The task is to find the thickness of a hydrogen-capped film with (11-20) faces at which Si (P6_3/mmc) has an electron affinity of 3.1 eV, to within 0.1 eV. The electron affinity is calculated with PBE0@PBE in GPAW 26.7.0. Before these calculations, the structures had been relaxed with PBEsol. Calculations can only be carried out at the following settings: 3.8, 7.7, 11.5 and 15.3 Å.

The first run, at 11.5 Å, gives 2.9 eV. The value is below the target. With only one run, the direction is not yet known, so we try 7.7 Å as well and obtain 2.6 eV. That step was in the wrong direction. On the other side, at 15.3 Å, the result is 3.1 eV. This meets the target of 3.1 eV within the tolerance, and the search ends.